**Setting the volume per atom of KLaRu2O6 (Amm2) by varying the biaxial strain in the (001) plane**

Which biaxial strain in the (001) plane gives KLaRu2O6 (Amm2) a volume per atom of 12.742 Å³, allowing 0.030 Å³? The answer comes from calculations with MACE-MPA-0, run in MACE 0.3.16. Runs can only be done at 0, +1.2, +2.4 and +3.6 %. Nothing in between is available.

A first run at +2.4 % gives a value of 12.951 Å³. So far the result is too high. It is known that stretching a crystal usually gives it more volume. This points to 0 % as the next setting, and it gives 12.661 Å³. Joining the last two results by a straight line gives about +0.7 % for the target. At +1.2 %, the nearest setting, the result is 12.802 Å³. The search ends without a setting inside the tolerance. 12.742 Å³ falls between the results for 0 % and +1.2 %. Closest: +1.2 %, with 12.802 Å³. Interpolating linearly between the two gives roughly +0.7 %.

Each run described in this section is given in the table, ordered by when it was made.

<table>
<tr><th>strain (%)</th><th>volume per atom (Å³)</th></tr>
<tr><td>2.4</td><td>12.951</td></tr>
<tr><td>0</td><td>12.661</td></tr>
<tr><td>1.2</td><td>12.802</td></tr>
</table>